The question addressed by these PBE calculations in SIESTA 5.4.2 is at which biaxial strain in the (0001) plane the strain normal to the plane of ZnCdO2 (R3m) equals −0.81 %, within a tolerance of 0.08 %. Runs can be performed at -1, -0.5, +0.5 and +1 %, and at no settings in between.

A first calculation at −1 % returns 0.77 %. At this point the result is too high. It is known that a crystal that is stretched in a plane usually gets thinner across it. This points the search toward −0.5 %, where the value is 0.35 %. A linear estimate from the last two results places the target near +0.88 %, so the next run is at +1 %, the closest available setting. It yields −0.82 %. This meets the target of −0.81 % within the tolerance, so the search stops after three runs.